# Search over shear strain between [001] and [110] for a target minimum direct gap in Mg3CdTe4 (P-43m)

We run GPAW with PBE at several values of the shear strain between [001] and [110] until the minimum direct gap of Mg3CdTe4 (P-43m) lies within 0.005 eV of 1.711 eV. We restrict the calculations to the settings 0, +1.12, +2.25 and +3.38 %, since the setup admits no others.

We start at 0 % and obtain 1.781 eV.

With the first setting at the edge of the range and its value too high, the search has only one direction to go. It proceeds to +2.25 %, which gives 1.714 eV.

The value falls within the tolerance. We stop the search.